I am looking for a crystal among 15 crystals that contain tantalum whose density is 13.7 g/cm³, give or take 0.4 g/cm³. Each candidate is calculated separately with TM in VASP.

The mean atomic mass of each candidate is known in advance, as listed here.

```
candidate   structure  mean atomic mass (u)
TiTaSi         P4/nmm                    86
HfTa2NbN4        Pmm2                    86
Ta3NbO10           Cm                    57
TaPt3      Cu3Au type                   192
Ta2WMoN4         Pmm2                    87
Ta3MoC4         Pm-3m                    86
Ta2O5            C2/c                    63
Ba2ScTaO6       Fm-3m                    60
Ta5Nb3N8         Amm2                    81
TaNbCo4         F-43m                    85
TaRu3      Cu3Au type                   121
KTaO3            Cmmm                    54
TaMoN2           Pmma                    76
TaW2N3            R32                    98
Ta2WMoP4         Pmm2                    96
```

For crystals that contain tantalum, earlier results link a higher mean atomic mass to a higher density in most cases. That guided which candidate I took.

Starting with KTaO3, I obtain a density of 6.6 g/cm³. The value lies below the target, which points to a higher mean atomic mass. The next candidate is TaW2N3, with 98 u, and it yields 15.7 g/cm³. A straight line through the last two points gives a target mean atomic mass of roughly 88 u. Among those left, Ta2WMoN4 is closest at 87 u, and its result is 13.8 g/cm³. That matches the target of 13.7 g/cm³, and the search ends after three runs.